We want to find which of 16 crystals of space group R-3m that contain carbon has a c-axis Drude plasma energy of 3.345 eV, within 0.200 eV. We calculate the c-axis Drude plasma energy for one candidate at a time with PBEsol in the unnamed code.

The following table shows the volume per atom of the candidates, which earlier calculations provide.

```
candidate,volume per atom (Å³)
Sc2C,17.25
TiAlC2,9.79
Ti2AlC,13.69
Zr3C2,15.26
ZrTaC2,11.74
VAlC2,9.05
Ti2GaC,13.32
TiTaC2,10.44
ZrNbC2,11.79
NbVC2,9.90
ZrHfC2,12.47
TiNbC2,10.47
HfTaC2,11.52
Ti2AsC,13.09
ScNbC2,11.47
V2GaC,11.70
```

Earlier results for crystals of space group R-3m that contain carbon show that those with a larger volume per atom mostly have a lower c-axis Drude plasma energy. I use this to guide the choice. We begin the search with Sc2C. Its c-axis Drude plasma energy comes out as 1.080 eV. To raise the result, we look for a crystal with a smaller volume per atom. Ti2AlC, at 13.69 Å³, gives 2.023 eV. Because the result is too low, we move to a smaller volume per atom and choose ZrNbC2 (11.79 Å³). Its result is 5.790 eV. We fit a straight line to the last two results and obtain a volume per atom of about 13.02 Å³ for the target. The closest remaining candidate, Ti2AsC with 13.09 Å³, gives 3.125 eV. Since the last value is too low, the next candidate is ZrHfC2, with a smaller volume per atom of 12.47 Å³. We obtain 3.326 eV. The result falls within the tolerance, so this is the crystal the search is after.